Looking among point defects in crystals that contain nitrogen for a given maximum gap near the Fermi level

I look among 10 point defects in crystals that contain nitrogen for one with a maximum gap near the Fermi level of 2.567 eV, to within 0.100 eV. Each candidate is calculated in turn with r2SCAN+D3(BJ)-ATM in the unnamed plane-wave code.

From earlier calculations I already have the change in volume per atom of each candidate:

| candidate | crystal structure | defect | change in volume (%) |
|---|---|---|---|
| AlN | wurtzite | Na-doped, cell of 48 atoms | 1.895 |
| SiN2 | Pa-3 | W-doped, cell of 48 atoms | 2.920 |
| YSc4N5 | C2/m | 4% C | 0.479 |
| Mg2TaN3 | C2/m | Zr-doped, cell of 36 atoms | 1.261 |
| YAl3In2N6 | P3m1 | O-doped, cell of 48 atoms | −0.382 |
| Sc4In3N7 | C2/m | Cd-doped, cell of 28 atoms | 0.426 |
| GaN | wurtzite | 6.25% Re | 1.299 |
| CdCN2 | R-3m | Ge-doped, cell of 64 atoms | 1.520 |
| Zn2PN3 | Cmc2_1 | Sn-doped, cell of 36 atoms | 4.023 |
| Si2N2O | Cmc2_1 | Se-doped, cell of 60 atoms | 1.213 |

For point defects in crystals that contain nitrogen, earlier results suggest that the maximum gap near the Fermi level is mostly larger where the change in volume per atom is larger. I pick candidates on that basis. I start with Na-doped AlN: 3.850 eV. Too high, so next a crystal with a smaller change in volume per atom: YSc4N5 with 4% C, at 0.479 %. It gives 0.245 eV. Taking the last two results as a straight line, the target lies at a change in volume per atom near 1.391 %, so I calculate GaN with 6.25% Re (1.299 %) next: 2.551 eV. This is the crystal sought. Search finished after three runs.